# Picking a crystal with a given effective electron mass from crystals that contain tellurium

The question here is which of 14 crystals that contain tellurium has an effective electron mass of 0.135 mₑ, within 0.020 mₑ. We calculate the effective electron mass for one candidate at a time with PBE+D3(BJ) in Quantum ESPRESSO.

For each candidate, the minimum direct gap is already known from earlier calculations:

```
candidate,minimum direct gap (eV)
In4Te2SeS (Pm),0.302
ZnPbTe2 (P6_3mc),0.855
ZnCd2Te3 (I-4m2),0.819
BiTeF (P6_3mc),1.420
BiSbTeSe2 (R-3m),0.312
Bi4Te3S3 (Cm),0.486
Al4Te2SeS (P3m1),1.384
Na4SrTe2F2 (P4/mmm),0.841
Sb8Te3Se9 (Pm),0.567
TeSe11 (C2),0.374
Al8Te3Se3S2 (Pm),0.923
Bi2Te2ICl (P3m1),1.034
Li2TeO3 (C2/c),3.519
Ga2TeSe (P3m1),0.313
```

To choose among the candidates, we lean on earlier results for crystals that contain tellurium. In those, a larger minimum direct gap mostly came with a larger effective electron mass.

First up is ZnPbTe2, with an effective electron mass of 0.270 mₑ. The result is above the target, so we move to a smaller minimum direct gap and try Sb8Te3Se9, at 0.567 eV. It gives 0.143 mₑ. This is close enough to the target of 0.135 mₑ, so the search ends with this crystal after two runs.